Finding the right pressure for the lattice parameter a of SiC (wurtzite)

The question was at which pressure the lattice parameter a of SiC (wurtzite) reaches 3.00 Å, to within 0.01 Å. I've tried to answer it with PBEsol calculations in Quantum ESPRESSO 7.5. Bear in mind that the only settings available for runs are 0, 5, 10 and 20 GPa.

At 0 GPa, the starting point, the result was 3.08 Å. So far the value had come out too high. As pressure usually shortens the lattice parameters, the sensible next step was 5 GPa, and that run gave 3.05 Å. A straight line through the last two runs reaches the target at about 13.3 GPa. The nearest available setting is 10 GPa, which gave 3.03 Å. Drawing a straight line through the last two results gives about 17.5 GPa for the target. The closest setting I could use was 20 GPa, and there the result was 3.00 Å. That falls within the tolerance, so no further runs were needed.